Which of 9 crystals that contain oxygen reaches a density of 3.560 g/cm³ within 0.100 g/cm³? We answer this by calculating each candidate in turn with SevenNet-0+D3(BJ) in SevenNet.

The known mean atomic mass of all candidates appears in the table below.

<table>
<tr><th>candidate</th><th>structure</th><th>mean atomic mass (u)</th></tr>
<tr><td>SrHfO3</td><td>I4/mcm</td><td>63</td></tr>
<tr><td>LaYO3</td><td>P3m1</td><td>55</td></tr>
<tr><td>GeO2</td><td>P6_222</td><td>35</td></tr>
<tr><td>TiO2</td><td>P6_222</td><td>27</td></tr>
<tr><td>K3NaTe2O8</td><td>P-3m1</td><td>37</td></tr>
<tr><td>Ca4SbAsO</td><td>I4mm</td><td>53</td></tr>
<tr><td>Ce3ZrO8</td><td>P4/mmm</td><td>53</td></tr>
<tr><td>Cs2CdTe2O6</td><td>R-3m</td><td>66</td></tr>
<tr><td>MgSnO3</td><td>R-3</td><td>38</td></tr>
</table>

The choice follows a trend in earlier results for crystals that contain oxygen: a higher mean atomic mass usually comes with a higher density.

1. The first candidate is Ca4SbAsO, and its density comes out as 3.759 g/cm³.
2. The result exceeds the target. We therefore pick MgSnO3, whose mean atomic mass is lower at 38 u, and obtain 5.531 g/cm³.
3. The rule of thumb fails for MgSnO3, whose result moves away from the target, showing that the mean atomic mass does not settle everything. The search proceeds. Since the value lies above the target, we choose a lower mean atomic mass and calculate TiO2 (27 u), which gives 2.231 g/cm³.
4. From a linear estimate, the target lies at a mean atomic mass of about 31 u. Among the candidates left, GeO2 is closest with 35 u, giving 3.502 g/cm³.

That matches the target of 3.560 g/cm³, and the search stops after four runs.